We determine the biaxial strain in the (010) plane at which the minimum direct gap of SnSiO4 (Cmmm) reaches 2.5 eV within 0.1 eV, using PBE calculations in FLEUR MaX-R8.1. Crystal structures were relaxed beforehand with PBEsol. Calculations are available only at the following settings: -1.5, -0.75, 0, +0.75 and +1.5 %.

The first setting, 0 %, yields 2.1 eV. Since the value is too low and its dependence on the setting is unknown, a second point at −0.75 % is calculated: 2.3 eV. A linear fit to the two most recent results places the target near −1.50 %. At −1.5 %, the nearest setting available, the result is 2.5 eV. This agrees with the target within the tolerance. The search ends after three runs.